# Finding the pressure that gives AlB7N8 (P-6m2) a target band gap

We search for the pressure that sets the band gap of AlB7N8 (P-6m2) to 1.96 eV within 0.02 eV. Each run uses PBE+D3(BJ) in VASP. Calculations are available only at 0, 1, 2 and 3 GPa.

At 0 GPa, the first calculation yields 2.38 eV. The first run used a setting at one end of the range and gave a value that is too high. Only settings on one side remain. The next run therefore uses 1 GPa, which gives 2.20 eV.

A straight line through the last two runs reaches the target near 2.3 GPa. The nearest available setting is 2 GPa. It gives 2.06 eV. A linear estimate places the target near 2.7 GPa. The closest available setting is 3 GPa. The run gives 1.95 eV. The target, 1.96 eV, is thus met within the tolerance. In total the search took four runs.

A complete list of runs, in order of execution, follows.

```
pressure (GPa)  band gap (eV)
0                        2.38
1                        2.20
2                        2.06
3                        1.95
```